Target minimum direct gap within a group of crystals of space group P3m1

Search over 9 crystals of space group P3m1 for a minimum direct gap of 0.757 eV, within 0.040 eV. Method: PBEsol. Program: GPAW. One candidate per run.

The table below gives the formation energy of every candidate. These values come from earlier calculations.

| candidate | formation energy (eV/atom) |
|---|---|
| LiInS2 | −0.8651 |
| Hf3SnO8 | −2.6945 |
| LiAlS2 | −1.1342 |
| Pb6Te2SeS3 | −0.3274 |
| HgPb2S3 | −0.2791 |
| LiGaS2 | −0.9104 |
| Zn6SeS5 | −0.7946 |
| Al4SbAs3 | −0.3232 |
| Zn5SnS6 | −0.6938 |

For crystals of space group P3m1, earlier results indicate that the minimum direct gap is mostly smaller where the formation energy is higher. The search uses this to decide which candidate to try. Starting with Zn6SeS5 gives a minimum direct gap of 1.575 eV. The result is above the target. HgPb2S3 has a higher formation energy (−0.2791 eV/atom) and is tried next. It gives 0.475 eV. The last two results, joined by a straight line, point to a formation energy of about −0.4113 eV/atom. Pb6Te2SeS3, at −0.3274 eV/atom, is the closest left. It gives 0.747 eV. That matches 0.757 eV. Search done after three runs.